The aim is to find the pressure at which the mean nearest-neighbour distance of ZnCd2F6 (Immm) equals 2.1719 Å to within 0.0030 Å. Calculations were performed with LDA in CP2K 2026.2. The computed settings are restricted to 0, 3, 6 and 12 GPa.

The first run, at 6 GPa, gives 2.1576 Å. It is known that pressure usually brings the atoms closer together. As the value so far is too low, the next run used 3 GPa and yielded 2.1713 Å. The deviation from the target of 2.1719 Å is within the tolerance, and the search ends after two runs.